## Picking out one of the films with (010) faces by its ionisation energy

The question is which of 15 films with (010) faces has an ionisation energy of 5.523 eV, within 0.100 eV. The ionisation energy is calculated for one candidate at a time with LAK in VASP 6.6.1. The geometries used here come from an earlier relaxation with PBEsol. Here are the values of band gap for the candidates, all from earlier calculations:

```
candidate         crystal structure                     film  band gap (eV)
PbF2(010)                      Pnma                    3.9 Å            5.0
PdSeS(010)                   P2_1/c                    5.8 Å            0.7
ScAlN2(010)                    C2/m                    7.6 Å            1.1
Ge2Sb2Te5(010)                   Cm                    6.0 Å            0.4
Ga3In2As3P2(010)               Imm2                    4.1 Å            1.6
Ir2Se3(010)                    Pbcn                   12.6 Å            0.2
MgZn2CdTe4(010)                  Cm                    8.8 Å            2.5
SnSiO4(010)                    Cmmm                    6.4 Å            2.3
AgBi2S3Cl(010)               P2_1/m                    6.0 Å            1.3
AlGa2N3(010)                   Immm                    8.3 Å            1.7
Si5Sn(010)                     Imm2          5.9 Å, H-capped            1.6
SrCl2(010)                        –  13 Å, Cl at the surface            5.6
Al2GaP3(010)                      –   12 Å, P at the surface            1.9
RbHfAgTe3(010)               P2_1/m                   12.5 Å            1.2
ScInN2(010)                       –   9 Å, Sc at the surface            1.9
```

The choice of candidates is guided by earlier results for films with (010) faces, in which a larger band gap has mostly gone together with a higher ionisation energy.

The search begins with PdSeS(010), for which the ionisation energy is 5.354 eV. Being too low, this calls for a candidate with a band gap that is larger. ScAlN2(010), at 1.1 eV, gives 3.997 eV. This is a step away from the target for ScAlN2(010), which the rule of thumb did not predict, so the band gap is not the whole story. The search continues with the remaining candidates. As the result lies below the target, the search continues with MgZn2CdTe4(010), where the band gap is larger at 2.5 eV, and obtains 5.584 eV. This is the one we were after, which ends the search after three runs.